Calculations with PBEsol in VASP are used to determine the biaxial strain in its plane at which MoSeS (single layer) reaches a minimum optical phonon frequency of 111.47 cm⁻¹, allowing a deviation of 0.60 cm⁻¹. Calculations are available only at 0, +1.2, +2.4 and +4.8 %, so the answer can be given only in terms of these settings.

A first calculation at 0 % gives a value of 122.84 cm⁻¹. With the first run at one end of the range producing a value that was too high, only settings lying on one side were left to examine. Of these, +2.4 % came next, and the result was 116.72 cm⁻¹. A linear estimate based on the last two runs puts the target near +4.5 %. Since the closest setting available is +4.8 %, the run is made there, with a result of 111.45 cm⁻¹. The result is thus within the tolerance, which concludes the search after three runs.